## Searching among crystals that contain gallium for a chosen effective hole mass

Which of 10 crystals that contain gallium has an effective hole mass of 0.8 mₑ, within 0.1 mₑ? To answer this, the effective hole mass of one candidate after another is calculated with LAK in VASP 6.6.1. Before these calculations, all structures were relaxed with PBEsol. Previous calculations supply the band gap of all candidates, as shown in the table below.

```
candidate   structure  band gap (eV)
YGa2InO6        P-3m1           2.77
AlGa3Ag4O8       R-3m           1.56
AlGa2SbAs2       Imm2           1.21
Ga2InBiO6       P-3m1           1.57
GaInN2           R-3m           1.55
AlGaBP3          P3m1           1.57
AlGaSbAs           Pm           0.42
LuGaO3       P6_3/mmc           3.57
Al7GaN8          P3m1           4.50
Y6ScGaN8         P2/m           0.93
```

Previous work on crystals that contain gallium indicates that a larger band gap usually accompanies a larger effective hole mass. This relation helps decide which candidate to try next.

The first candidate is GaInN2, and its effective hole mass comes out as 0.6 mₑ. To raise the value toward the target, we move to a larger band gap with Ga2InBiO6, whose band gap is 1.57 eV. Its result is 2.0 mₑ. The value is above the target. The next candidate therefore has a smaller band gap: AlGa3Ag4O8, at 1.56 eV, gives 0.7 mₑ. This is the crystal the search was looking for, so no further candidates need to be checked.